The question is at which biaxial strain in the (001) plane the minimum direct gap of MgO (rock salt) reaches 4.69 eV, within 0.03 eV. Calculations with PBEsol in SIESTA answer it. Calculations are available only at -2.4, -1.2, 0, +1.2 and +2.4 %.

A first calculation at 0 % gives 4.43 eV. This is too low, and a single run does not show which way to go, so a second run is made at +1.2 %. It gives 4.24 eV. Drawn through the last two runs, a straight line meets the target at about −1.6 %. The next run is at −1.2 %, the nearest setting, and gives 4.57 eV. By a linear estimate from the last two runs, the target lies at about −2.1 %. The nearest setting, −2.4 %, yields 4.71 eV. This is close enough to the target, and four runs suffice.